**A target band gap: choosing among crystals of four elements**

Which of 11 crystals of four elements has a band gap of 2.98 eV, within 0.30 eV? We calculate the band gap for one candidate at a time, with GLLB-SC in GPAW 26.7.0. The structures themselves were relaxed with PBE, not with the method used for the values. Each candidate's mean atomic mass is already available:

| candidate | structure | mean atomic mass (u) |
|---|---|---|
| Mg2Zn3Hg3S8 | P3m1 | 68.94 |
| YAl4BN6 | P3m1 | 24.31 |
| Ge3TeSeS | P3m1 | 76.09 |
| ZrTiSn2O6 | Pmm2 | 47.25 |
| Sr2HfTiO6 | P4/mmm | 49.76 |
| ScAlSi2O7 | C2 | 21.83 |
| ZrTiPb2O6 | I4mm | 64.95 |
| SrTi2PbO6 | P4/mmm | 48.65 |
| NaLiCl2O8 | Amm2 | 19.07 |
| NbAlPb2O6 | P4/mmm | 63.03 |
| Hf2H4SeS | P4/mmm | 59.01 |

Earlier results for crystals of four elements show that those with a higher mean atomic mass mostly have a smaller band gap. We use this to guide the choice. First comes Hf2H4SeS: 1.11 eV. That is too low, so the next crystal should have a lower mean atomic mass: ZrTiSn2O6, with 47.25 u. It gives 2.89 eV. So this is the crystal we wanted, found after two runs.